The aim is to find the biaxial strain in the (11-20) plane at which the volume per atom of ZnTe (P6_422) reaches 25.365 Å³, within 0.050 Å³. Calculations with SevenNet-0+D3(BJ) in SevenNet 0.13.0 are used to answer this. At settings other than -2.4, -1.2, 0, +1.2 and +2.4 %, no runs could be done.

At +1.2 %, the first calculation gives 25.614 Å³. Up to this point the value was too high. It is known that stretching a crystal usually gives it more volume, so the search moved to -1.2 % and obtained 25.061 Å³. A straight line through the last two runs reaches the target at about +0.1 %. The nearest available setting is 0 %, which gives 25.336 Å³. This is within the tolerance, so the search ended after three runs.

For reference, the runs above are listed in the table below in the order they were performed.

```
strain (%)  volume per atom (Å³)
1.2                       25.614
-1.2                      25.061
0                         25.336
```